**Finding the pressure that gives InCuSnO4 (Pmc2_1) a desired volume per atom**

We want to find the pressure at which InCuSnO4 (Pmc2_1) has a volume per atom of 11.2 Å³, to within 0.1 Å³, using r2SCAN calculations in VASP. Calculations are available only at the following settings: 0, 2.5, 5, 7.5 and 10 GPa.

The search opens with a run at 2.5 GPa, which gives 11.8 Å³. The value so far is too high. Since pressure lowers the volume per atom, the next setting to try is 5 GPa, which gives 11.6 Å³.

Drawing a straight line through the two most recent results, the target lies at roughly 10.0 GPa. At the nearest setting, 10 GPa, the result is 11.2 Å³. This is close enough to 11.2 Å³ to end the search, which took three runs in total.

It is useful to see these runs side by side, so the table below repeats each of them in the order in which it was made.

| pressure (GPa) | volume per atom (Å³) |
|---|---|
| 2.5 | 11.8 |
| 5 | 11.6 |
| 10 | 11.2 |